## Protocol: setting the volume per atom of MgO (rock salt) through the biaxial strain in the (110) plane

At which biaxial strain in the (110) plane does the volume per atom of MgO (rock salt) reach 9.8 Å³, within 0.1 Å³? This is answered by calculations with r2SCAN in VASP. We can perform runs at 0, +1.2, +2.4 and +3.6 %, but at no other settings.

Run 1 is made at 0 %. It gives 9.2 Å³. The present result is too low, and stretching a crystal usually gives it more volume. This points to +2.4 % as the next setting. There the value comes out at 9.6 Å³. The last two runs, joined by a straight line, point to roughly +3.6 %. The closest setting that can be used is +3.6 %, and it yields 9.8 Å³. With this the target of 9.8 Å³ is met within the tolerance, and the search is complete.

For reference, every run from the steps above is collected here in the order it was made.

| strain (%) | volume per atom (Å³) |
|---|---|
| 0 | 9.2 |
| 2.4 | 9.6 |
| 3.6 | 9.8 |